This entry searches 15 crystals of three elements for one whose mean nearest-neighbour distance is 2.752 Å to within 0.030 Å. Candidates are calculated one after another with LDA, using SIESTA. For each candidate, the table gives the mean atomic mass, which is known in advance.

| candidate | structure | mean atomic mass (u) |
|---|---|---|
| WSeO6 | Fm-3m | 44.9 |
| ZrTiO4 | I4_1/a | 33.8 |
| SiSnC2 | Pmm2 | 42.7 |
| GaInTe5 | I-4 | 117.5 |
| NiSn3P4 | I-42m | 67.3 |
| Al2InN3 | Immm | 35.1 |
| LiGaTe2 | I-42d | 83.0 |
| Sc2AlN3 | C2/m | 26.5 |
| AlBP2 | P-4m2 | 24.9 |
| NbVO4 | I-4m2 | 34.6 |
| Li2MgO2 | P-3m1 | 14.0 |
| RbYF4 | R-3m | 41.7 |
| InAlSb2 | R3m | 96.3 |
| PdSbS | P2_13 | 86.7 |
| Ga4Se3S | P3m1 | 68.5 |

The choice is guided by earlier results for crystals of three elements, in which the mean atomic mass and the mean nearest-neighbour distance mostly rise together.

1. The first candidate is AlBP2, with a calculated mean nearest-neighbour distance of 2.107 Å.
2. As the result is too low, the search moves to a higher mean atomic mass and takes PdSbS (86.7 u), which comes out at 2.496 Å.
3. The value is too low, which points to a higher mean atomic mass. The next choice, GaInTe5 at 117.5 u, yields 2.737 Å.

The value is close enough to the target of 2.752 Å, so the search ends with this crystal.